Search for the biaxial strain in the (001) plane that gives GaN (zinc blende) a target minimum direct gap

At which biaxial strain in the (001) plane does GaN (zinc blende) have a minimum direct gap of 2.76 eV? A deviation of up to 0.02 eV is accepted. The search uses G0W0@PBE calculations run in VASP. Each crystal structure was first relaxed with PBEsol. The present values were calculated afterwards. No runs can be made at settings other than -2.4, -1.2, 0, +1.2 and +2.4 %.

A first run at −2.4 % gives 3.03 eV. Run 1 used the outermost setting. The value was above the target. Settings past this end do not exist. The search therefore continues inward with 0 %. This run gives 2.94 eV. The target is still ahead in the same direction. The run at +1.2 % gives 2.76 eV. The tolerance is met. The search concludes with three runs in total.